**Strain along [100] under uniaxial stress needed for a chosen volume per atom in Hf2TiVN4 (P4mm)**

We looked for the strain along [100] under uniaxial stress at which the volume per atom of Hf2TiVN4 (P4mm) comes to 10.163 Å³, allowing a tolerance of 0.010 Å³. Each run used PBEsol in VASP. Calculations are available only at the following settings: -3.6, -2.4, -1.2 and 0 %.

At 0 %, the starting point, the result is 10.303 Å³. The value so far is too high. Since stretching a crystal usually gives it more volume, the next setting to try is −1.2 %, which gives 10.245 Å³. A straight-line estimate through the last two runs lands at about −2.9 %. Since −2.4 % is the nearest available setting, that was run next, giving 10.187 Å³. The direction was right, but the step fell short. The next run, at −3.6 %, gives 10.131 Å³. Here the available settings are simply too coarse. The target of 10.163 Å³ falls between neighbouring settings −3.6 % and −2.4 %, and neither result is within the tolerance. Interpolating in a straight line gives about −2.9 %. The closest actual result is 10.187 Å³, for −2.4 %.